Which share of Y replaced by Bi brings the volume per atom of YCuO2 (R-3m) to 16.39 Å³, within 0.10 Å³? The answer is sought with PBEsol in GPAW 26.7.0. Calculations are available only at the following settings: 0, 33.3, 66.7 and 100 %.

The first run, at 0 %, gives 15.04 Å³.

The opening run took the outermost setting and fell short of the target. This leaves a single direction open. Moving to 66.7 % gives 16.32 Å³.

The search is complete, since the result now meets the target of 16.39 Å³ within the tolerance. It used two runs.